The task: find the biaxial strain in the (100) plane at which the band gap of SnCl2 (Pnma) comes to 3.01 eV, within 0.01 eV. The runs use rev-vdW-DF2 in VASP. Only a limited set of settings is available. It consists of 0, +1.5, +3 and +4.5 %.

The search begins at +1.5 %, with a result of 3.05 eV. The result is too high. One run says nothing about direction. So 0 % is tried. The result is 3.06 eV.

The change went the wrong way. So the next run is at +4.5 %. The result is 2.97 eV. By a straight line through the last two points, the target lies at about +2.5 %. The run at +3 %, the nearest setting, gives 3.01 eV. The result matches 3.01 eV within the tolerance. We stop here.

For reference, every run is listed below in sequence.

```
strain (%)  band gap (eV)
1.5                  3.05
0                    3.06
4.5                  2.97
3                    3.01
```